At which biaxial strain in the (0001) plane does the density of Ti3SiC2 (P6_3/mmc) equal 4.42 g/cm³, within 0.01 g/cm³? CHGNet 0.3.0 calculations in the chgnet package are used to answer this. Runs are available at -1.6, -0.8, 0, +0.8 and +1.6 % and at no intermediate or further settings.

Starting at +0.8 %, the calculated value is 4.46 g/cm³.

The result so far is too high. Since stretching a crystal usually lowers its density, the next run used +1.6 %, which gave 4.42 g/cm³.

Since this is close enough to 4.42 g/cm³, the search is complete.